### Screening of crystals of three elements by mean nearest-neighbour distance

Among 11 crystals of three elements, a crystal with a mean nearest-neighbour distance within 0.02 Å of 2.54 Å is sought. Each candidate is calculated in turn with PET-OMat-S, using UPET 0.3.1.

For all candidates, the mean atomic mass is known in advance:

| candidate | structure | mean atomic mass (u) |
|---|---|---|
| NaNbO2 | P6_3/mmc | 36.97 |
| Co3Cu3Sn2 | Pmm2 | 75.61 |
| AgSnSb3 | Cm | 118.37 |
| AlInP2 | P-6m2 | 50.94 |
| WMoSi | P3m1 | 102.62 |
| ZrHfS4 | Pc | 66.33 |
| Ta4WC5 | Immm | 96.77 |
| NbAl3Mo4 | P4/mmm | 69.71 |
| NbW2Mo2 | Fmm2 | 130.50 |
| TiAlN2 | P4/mmm | 25.72 |
| ZrCo2Sn | Heusler | 81.95 |

Among crystals of three elements, a higher mean atomic mass has mostly gone with a larger mean nearest-neighbour distance in earlier results, and the search uses this as a guide. A first calculation for TiAlN2 gives 2.08 Å. Below the target, the search moves to a higher mean atomic mass and takes ZrCo2Sn (81.95 u). This gives 2.73 Å. Joining the last two results by a straight line gives about 65.51 u as the mean atomic mass for the target. ZrHfS4, with 66.33 u, is nearest among those left and gives 2.54 Å. The crystal matches the target value 2.54 Å within the tolerance, which ends the search.